At which thickness of a film with (110) faces does the electron affinity of CdTe (zinc blende) reach 3.499 eV, within 0.010 eV? I answer this with HSE06@PBE calculations in GPAW. All calculations start from structures relaxed with another method, PBEsol. Runs are available at 6.9, 9.2, 11.5 and 13.8 Å and at no other setting.

I begin with 6.9 Å, which yields 3.399 eV. My first run already used a setting at one end of the range, and its value came out too low. That leaves only settings on one side, so I try 11.5 Å next. It gives 3.583 eV. The target lies between the results at 6.9 Å and 11.5 Å, so I try 9.2 Å, which lies between them. It gives 3.495 eV. This is within the tolerance of the target, so I stop here after three runs.

For reference, I collect every run from the steps above in the following table, in the order in which they were made.

| thickness (Å) | electron affinity (eV) |
|---|---|
| 6.9 | 3.399 |
| 11.5 | 3.583 |
| 9.2 | 3.495 |